## Biaxial strain in the (100) plane required for a target volume per atom in Al2Ga2AsP3 (Pm)

To find at which biaxial strain in the (100) plane the volume per atom of Al2Ga2AsP3 (Pm) comes to 22.247 Å³, within 0.060 Å³, we ran calculations with rSCAN in GPAW 26.7.0. Calculations can be run only at the following settings: 0, +1.2, +2.4 and +3.6 %.

Starting at 0 %, the calculation gives 21.079 Å³. So far the result is too low. It is known that stretching a crystal usually gives it more volume, and this points to +1.2 % as the next setting. That run gives 21.466 Å³. From the last two runs, a linear estimate places the target near +3.6 %. The run at +3.6 %, the nearest available setting, gives 22.259 Å³. That is within the accepted range of the target, so the search finishes here.